**Dependence of the minimum direct gap of InGaZnO4 (R3m) on strain along [11-20] under uniaxial stress**

The aim was to find the strain along [11-20] under uniaxial stress for which the minimum direct gap of InGaZnO4 (R3m) equals 2.978 eV within 0.005 eV. All runs used HSE06 in the unnamed code. Calculations are available only at the following settings: -4.5, -3, -1.5 and 0 %.

At 0 %, the calculation gives 3.037 eV. Since the initial calculation was performed at the extreme setting and already exceeded the target, the search could continue in one direction only. The setting -3 % was examined next and yielded 2.977 eV. The tolerance is thus satisfied, and the search terminates after two runs. Interpolation between the calculated points places the exact value of 2.978 eV near -2.95 %.